## Selecting from crystals of space group I-4m2 by minimum direct gap

Among 14 crystals of space group I-4m2, we want one with a minimum direct gap of 1.32 eV, give or take 0.20 eV. The calculations use PBE in the unnamed plane-wave code and treat one candidate per run.

The following table gives the mean nearest-neighbour distance for each candidate, as obtained in earlier calculations.

```json
[
  {"candidate": "ZnPb2Se2S", "mean nearest-neighbour distance (Å)": 2.70},
  {"candidate": "KInF4", "mean nearest-neighbour distance (Å)": 2.14},
  {"candidate": "KScF4", "mean nearest-neighbour distance (Å)": 2.07},
  {"candidate": "Si9Sn", "mean nearest-neighbour distance (Å)": 2.40},
  {"candidate": "Zn5TeSe4", "mean nearest-neighbour distance (Å)": 2.51},
  {"candidate": "AlGa4N5", "mean nearest-neighbour distance (Å)": 1.95},
  {"candidate": "AlGa4P5", "mean nearest-neighbour distance (Å)": 2.38},
  {"candidate": "Al3SbAs2", "mean nearest-neighbour distance (Å)": 2.53},
  {"candidate": "Y2ScInN4", "mean nearest-neighbour distance (Å)": 2.33},
  {"candidate": "RbGaF4", "mean nearest-neighbour distance (Å)": 2.00},
  {"candidate": "Zn3TeS2", "mean nearest-neighbour distance (Å)": 2.43},
  {"candidate": "AlGa4As5", "mean nearest-neighbour distance (Å)": 2.48},
  {"candidate": "LaAgSO", "mean nearest-neighbour distance (Å)": 2.57},
  {"candidate": "GaTlF4", "mean nearest-neighbour distance (Å)": 2.00}
]
```

Earlier results for crystals of space group I-4m2 show that those with a larger mean nearest-neighbour distance mostly have a smaller minimum direct gap. This guides which candidate to try next.

The search begins with AlGa4As5, whose minimum direct gap is 0.45 eV. The target lies above this result, so the search continues with Y2ScInN4, which has a smaller mean nearest-neighbour distance of 2.33 Å. It yields 0.84 eV. Drawing a straight line through the last two results, we expect the target near a mean nearest-neighbour distance of 2.15 Å. The closest remaining candidate is KInF4 at 2.14 Å, which gives 4.02 eV. The search ends here without a match. Judging from the results so far and the rule that guided the search, the crystal we want should have a mean nearest-neighbour distance between 2.14 Å and 2.33 Å, but none of the untried candidates falls in that range. The closest result was that of Y2ScInN4, at 0.84 eV.